**Searching crystals of 5 elements for a chosen band gap**

We look for a crystal among 11 crystals of 5 elements whose band gap is 3.427 eV, within 0.100 eV. The band gap is calculated with r2SCAN+D3(BJ), using GPAW 26.7.0, for one candidate after the other. The structures used here come from an earlier relaxation with r2SCAN, not with the method of the present calculations. The following table shows the known mean atomic mass of each candidate.

```
candidate            mean atomic mass (u)
AlGaIn3As3P2 (Cm)                      73
Li2MgSnSe2S2 (Pc)                      47
AlGa2In2SbAs4 (Cm)                     82
CsCdHCO3 (P-6m2)                       44
Ga2In2SbAsP2 (Cm)                      78
AlGa2In2As3P2 (Cm)                     68
Ga2In2SbAsP2 (Pm)                      78
In2CdSnAs2P2 (Fmm2)                    84
Al2InSi3C3N3 (P31m)                    28
In2CdSnAs3P (Cm)                       90
AlGa3InAs3P2 (Cm)                      64
```

In earlier results for crystals of 5 elements, the mean atomic mass and the band gap mostly move in opposite directions, so a higher mean atomic mass points to a smaller band gap. This guides the choice.

We begin with In2CdSnAs3P. Its band gap comes out as 0.208 eV. Too low. The next choice is Al2InSi3C3N3, with a lower mean atomic mass of 28 u, and it yields 3.372 eV. The search ends here, as this crystal matches what we were looking for.